The question is which of 12 crystals that contain yttrium has a mean nearest-neighbour distance of 2.76 Å, within 0.04 Å. We calculate the mean nearest-neighbour distance one candidate at a time with r2SCAN in GPAW. The mean atomic mass of each candidate is already known and is listed below.

| candidate | mean atomic mass (u) |
|---|---|
| YScAl2As4 (I4/mmm) | 60.94 |
| YTe (WC type) | 108.25 |
| YAlInN3 (Imm2) | 45.45 |
| YP (CsCl type) | 59.94 |
| Y3TiO6 (P-62m) | 41.06 |
| YNbV5Sn6 (Cmm2) | 88.37 |
| YTaCu8Ag2 (R3m) | 82.83 |
| Y2Mg3Cd5 (Amm2) | 81.28 |
| Y4As2Se3 (P-6m2) | 82.49 |
| YAu (CsCl type) | 142.94 |
| Y3InN4 (Cmmm) | 54.70 |
| Y2ScInN4 (P2/m) | 49.20 |

Earlier work on crystals that contain yttrium gives a useful rule of thumb: higher mean atomic mass, mostly larger mean nearest-neighbour distance. That is what steers the next pick. Starting with YTe, we get a mean nearest-neighbour distance of 3.12 Å. Too high. Next is Y2Mg3Cd5, whose mean atomic mass is lower at 81.28 u, and it gives 2.85 Å. Above target, so on to YScAl2As4, where the mean atomic mass is lower (60.94 u). It gives 2.73 Å. This crystal fits the requirement, which wraps up the search after three runs.